This part of the data set asks at which biaxial strain in the (10-10) plane the mean nearest-neighbour distance of Si7Ge3Sn4 (R3m) reaches 2.4780 Å, within 0.0020 Å. The answer comes from calculations with PBEsol in the unnamed code. Calculations exist at 0, +1, +2 and +3 %. Settings in between were not run.

At 0 %, the first calculation gives 2.4668 Å. We know that stretching a crystal usually moves its atoms apart. With the value so far too low, the next run is placed at +1 %. It gives 2.4785 Å. That lies close enough to the target of 2.4780 Å, so no further runs are needed.